**Dependence of the volume per atom of Si (diamond) on the pressure**

The aim is to find the pressure at which the volume per atom of Si (diamond) reaches 20.176 Å³, within 0.040 Å³. Calculations with LAK in VASP 6.6.1 are used to answer this. Calculations are available only at the settings 0, 1, 2 and 4 GPa.

The initial run is made at 0 GPa and gives 20.363 Å³. The value so far is too high. Since pressure lowers the volume per atom, the next run used 2 GPa, which gave 19.965 Å³. A straight line through the last two runs reaches the target at about 0.9 GPa. The nearest available setting is 1 GPa, which gives 20.159 Å³. Since this value is within the tolerance of the target value, no further runs are needed.

The following table summarizes every run in the order in which it was performed.

```
pressure (GPa)	volume per atom (Å³)
0	20.363
2	19.965
1	20.159
```